Target: an effective hole mass of 1.156 mₑ, within 0.040 mₑ. The candidates are 10 crystals that contain barium. We run PBE calculations in VASP, one crystal after another. Structure relaxation was done separately, with PBEsol. We already have band gaps for all candidates from earlier calculations. They are listed below.

```
candidate	band gap (eV)
Ba2Sr3Ta2Nb2O15 (P3m1)	3.19
BaSr4Ta2Nb2O15 (P3m1)	3.20
Ba2Ca3As2O2 (I4/mmm)	1.15
BaF2 (Pnma)	7.15
BaZrGa2O6 (P4/mmm)	1.60
Ba3ZrHf2O9 (P-3m1)	3.44
BaZrAl2O6 (R32)	3.11
BaTaSbO6 (P312)	2.77
Ba3Hf2TiO9 (P-3m1)	2.63
BaCaMg4Bi4 (P2/m)	0.45
```

In earlier results for crystals that contain barium, candidates whose band gap is larger mostly have an effective hole mass that is larger. We rely on this when choosing.

The search begins with BaTaSbO6, which gives 1.893 mₑ. The result is above the target. The next candidate should have a smaller band gap. We take BaCaMg4Bi4, whose band gap is 0.45 eV, and get 0.104 mₑ. From a linear estimate, the target sits at a band gap of about 1.81 eV. BaZrGa2O6 (1.60 eV) is the closest candidate left. We get 1.103 mₑ. Since the value is too low, we look for a larger band gap. Ba3Hf2TiO9 has 2.63 eV. It gives 1.168 mₑ. This crystal meets the target of 1.156 mₑ within the tolerance. We stop here, after four runs.